Screening crystals of three elements for a given minimum optical phonon frequency

The aim is to find which of 8 crystals of three elements has a minimum optical phonon frequency of 95 cm⁻¹, within 2 cm⁻¹. The minimum optical phonon frequency is calculated for one candidate at a time, with MACE-MPA-0 in MACE 0.3.16. Earlier calculations provide the bulk modulus of the candidates. The following table summarises them.

```
candidate	structure	bulk modulus (GPa)
Mn2FeNi	P4/mmm	130.6
Al8Cu3Ru	C2	113.4
Fe4Ni3Pt	Cmmm	181.8
Al6Cu5Ir	Pmmm	137.5
Al3InAg2	Fmm2	65.8
Zn5Te4S	R3m	46.4
Mg3Zn2O5	R-3m	159.3
InBP2	R3m	71.6
```

Among crystals of three elements, a higher bulk modulus mostly goes with a higher minimum optical phonon frequency, as earlier results show. The search uses this to choose the next candidate. The first candidate, Zn5Te4S, gives 30 cm⁻¹. A result that is too low calls for a higher bulk modulus. The candidate Fe4Ni3Pt has 181.8 GPa. It yields 109 cm⁻¹. Line through the last two results: bulk modulus ≈ 157.8 GPa. Nearest candidate left is Mg3Zn2O5 at 159.3 GPa. It gives 89 cm⁻¹. The search ended after three runs without a match. The results so far and the rule that guided the search place the wanted crystal at a bulk modulus between 159.3 GPa and 181.8 GPa. None of the untried candidates has a bulk modulus in that interval. The closest result was that of Mg3Zn2O5, at 89 cm⁻¹.